Finding the strain along [100] under uniaxial stress at which AlIn3Sb2P2 (Amm2) has the desired density

The aim is to find the strain along [100] under uniaxial stress at which the density of AlIn3Sb2P2 (Amm2) comes to 5.009 g/cm³, within 0.004 g/cm³. Calculations with PET-OMAD-S in UPET are used for this. Calculations are possible at -2, -1, 0, +1 and +2 % and at no other settings.

The first run, at 0 %, gives 4.965 g/cm³. It is known that stretching a crystal usually lowers its density. With the current value too low, this points to −1 % as the next setting, which gives 4.987 g/cm³. A straight line through the last two runs reaches the target at about −2.0 %. The nearest setting available is −2 %, which gives 5.007 g/cm³. This is within the tolerance, and the search ends here.